At which biaxial strain in the (0001) plane does Zn2HgS3 (P3m1) reach a minimum direct gap of 0.716 eV, within 0.006 eV? This is determined by calculations with r2SCAN in VASP 6.6.1. No runs are provided outside the set -1, -0.5, 0, +0.5 and +1 %.

The first run, at 0 %, gives 0.748 eV.

Above target, direction unknown. Next run at +1 %: 0.803 eV.

Fitting a straight line to the last two results puts the target near -0.58 %. The run at -0.5 %, the closest available setting, gives 0.717 eV.

That lies within the tolerance, so no further runs are made.